Target: a maximum gap near the Fermi level of 1.59 eV, within 0.05 eV. The candidates are 12 phosphorus-doped crystals. We run GFN1-xTB calculations in tblite 0.8.0, one crystal after another.

Earlier calculations give the distance to the site's neighbours of each candidate. The table below lists them.

```
candidate  crystal structure                                                                defect  mean distance to neighbours (Å)
SiGe                      Cm                                             P-doped, cell of 36 atoms                           2.4679
Si4SnC5                  R3m                                             P-doped, cell of 30 atoms                           2.2175
Si4Ge5Sn                Imm2                                             P-doped, cell of 30 atoms                           2.4045
MoSeS                 P6_3mc   P-doped, +1.5% biaxial strain in the (0001) plane, cell of 24 atoms                           2.5132
SiC3                     R3m  P-doped, −0.75% biaxial strain in the (0001) plane, cell of 28 atoms                           1.9527
MoS2                P6_3/mmc   P-doped, +1.5% biaxial strain in the (0001) plane, cell of 24 atoms                           2.5369
ZrSeS                   Imma                                             P-doped, cell of 24 atoms                           2.5645
W2SeS3                  P3m1                                             P-doped, cell of 24 atoms                           2.4562
W4SeS7                  P3m1                                             P-doped, cell of 48 atoms                           2.4615
WSeS                   P-6m2                                             P-doped, cell of 24 atoms                           2.4630
Si5SnC6                   Pm                                             P-doped, cell of 24 atoms                           1.8738
Si5PbC6                 P3m1                                             P-doped, cell of 36 atoms                           2.2364
```

Earlier results for phosphorus-doped crystals show a trend. Those with a larger distance to the site's neighbours mostly have a smaller maximum gap near the Fermi level. We use this to guide the choice. First up is P-doped Si4Ge5Sn, with a maximum gap near the Fermi level of 0.27 eV. This is too low. So we pick a crystal with a smaller distance to the site's neighbours: P-doped Si5SnC6, at 1.8738 Å. It gives 1.61 eV. This is the crystal the search was after. It took two runs to find it.